Which of the crystals that contain boron has the wanted band gap

The question was which of 9 crystals that contain boron had a band gap of 3.3 eV, within 0.2 eV. I calculated the band gap for one candidate at a time with optPBE-vdW in VASP. I started from the mean nearest-neighbour distance values that earlier calculations had produced for the candidates:

```
candidate         mean nearest-neighbour distance (Å)
TiB (I4_1/amd)                                   2.11
BP (zinc blende)                                 1.98
SiBPN4 (R3)                                      1.50
BN (wurtzite)                                    1.57
WB (I4_1/amd)                                    2.12
Al2BAs3 (Imm2)                                   2.25
MoB (I4_1/amd)                                   2.10
MnB (I4_1/amd)                                   1.99
B3SbAsP (Cm)                                     2.05
```

Earlier results for crystals that contain boron showed that those with a larger mean nearest-neighbour distance mostly had a smaller band gap, so I used that to guide the choice. The search began with MnB, for which I got 0.0 eV. Since the value was too low, I went for BN, with a smaller mean nearest-neighbour distance of 1.57 Å. It came out at 5.4 eV. That was too high, so I took a crystal with a larger mean nearest-neighbour distance next: BP, with a mean nearest-neighbour distance of 1.98 Å. It gave 1.4 eV. No untried candidate had a mean nearest-neighbour distance between 1.57 Å and 1.98 Å, which is where the results and the search rule placed the crystal we were after. I closed the search at that point. The closest value came from BP, at 1.4 eV.